# Searching films with (10-10) faces for a target surface energy

We search 15 films with (10-10) faces for a surface energy of 1.47 J/m², within 0.10 J/m², calculating one candidate at a time with PBE in GPAW 26.7.0.

The table lists the mean nearest-neighbour distance of every candidate, taken from earlier calculations.

| candidate | crystal structure | film | mean nearest-neighbour distance (Å) |
|---|---|---|---|
| Al6Cu2Ru(10-10) | P-3m1 | 3.5 Å | 2.4365 |
| Nb2C(10-10) | CdI2 type | 10.9 Å | 2.1584 |
| ScAl3O6(10-10) | P-3m1 | 10.9 Å | 1.8794 |
| AlAuO2(10-10) | P6_3/mmc | 7.6 Å | 1.9594 |
| K(10-10) | P6_3/mmc | 8.2 Å | 4.6141 |
| CrTe(10-10) | NiAs type | 7.2 Å | 2.8160 |
| CuSe(10-10) | NiAs type | 13.4 Å | 2.5608 |
| Al6CuPt2(10-10) | P-3m1 | 3.6 Å | 2.4479 |
| TaVC2(10-10) | R-3m | 3.6 Å | 2.0437 |
| TiTa2C3(10-10) | P-3m1 | 8.2 Å | 2.0677 |
| NbVC2(10-10) | R-3m | 5.3 Å | 1.9727 |
| HgTe(10-10) | P3_221 | 11.0 Å | 2.7533 |
| ZnHgSe2(10-10) | P6_3mc | 11.0 Å | 2.4977 |
| GaAs(10-10) | wurtzite | 7.0 Å | 2.4502 |
| FeBC(10-10) | P6_3mc | 4.7 Å | 1.6860 |

Earlier results for films with (10-10) faces show that those with a larger mean nearest-neighbour distance mostly have a lower surface energy. This guides the choice among the candidates. The calculation for HgTe(10-10), the first candidate, gives 0.13 J/m². The result is below the target. We turn to NbVC2(10-10), whose mean nearest-neighbour distance is smaller at 1.9727 Å, and obtain 3.10 J/m². The last two results, joined by a straight line, reach the target at a mean nearest-neighbour distance of about 2.4011 Å. Next comes Al6Cu2Ru(10-10), the closest left at 2.4365 Å, which gives 1.42 J/m². With a value this close to the target of 1.47 J/m², this crystal is the answer, found after three runs.